## Screening sheets that contain sulfur for a given minimum direct gap

To find which of 16 sheets that contain sulfur has a minimum direct gap within 0.1 eV of 0.7 eV, I calculated the candidates in turn with PBE+D3(BJ), using Quantum ESPRESSO 7.5.

For each candidate, the mean nearest-neighbour distance is known from calculations done before:

<table>
<tr><th>candidate</th><th>form</th><th>mean nearest-neighbour distance (Å)</th></tr>
<tr><td>GaInS2</td><td>parallel, S over In</td><td>2.446</td></tr>
<tr><td>Bi2S3</td><td>parallel, S over a deeper S</td><td>2.776</td></tr>
<tr><td>In2SeS</td><td>parallel, S over a hollow</td><td>2.596</td></tr>
<tr><td>Sb2Te2S</td><td>2 layers</td><td>2.902</td></tr>
<tr><td>Ga2SeS</td><td>single layer</td><td>2.410</td></tr>
<tr><td>InSbTe2S</td><td>2 layers</td><td>2.850</td></tr>
<tr><td>In2S3</td><td>3 layers</td><td>2.581</td></tr>
<tr><td>GeS2</td><td>single layer</td><td>2.249</td></tr>
<tr><td>Al2SeS</td><td>single layer</td><td>2.385</td></tr>
<tr><td>InS</td><td>parallel, S over In</td><td>2.532</td></tr>
<tr><td>BiSbS2I2</td><td>2 layers</td><td>2.760</td></tr>
<tr><td>LaBiS2O</td><td>single layer</td><td>2.513</td></tr>
<tr><td>GaInSeS</td><td>turned 180°, Se over a hollow</td><td>2.513</td></tr>
<tr><td>GeSnS4</td><td>2 layers</td><td>2.462</td></tr>
<tr><td>SnBiSbS4</td><td>single layer</td><td>2.767</td></tr>
<tr><td>Sn4SeS7</td><td>2 layers</td><td>2.596</td></tr>
</table>

Earlier results for sheets that contain sulfur show that those with a larger mean nearest-neighbour distance mostly have a smaller minimum direct gap, so I used that to guide my choice. The first crystal I calculated was BiSbS2I2, which gave 1.7 eV. The result exceeded the target, and a candidate with a larger mean nearest-neighbour distance was chosen, Sb2Te2S at 2.902 Å. This gave 0.4 eV. A linear estimate from the two latest results gives a mean nearest-neighbour distance near 2.869 Å. I picked InSbTe2S, whose mean nearest-neighbour distance of 2.850 Å is closest, and found 0.8 eV. So this one fits, and I did not need to look further.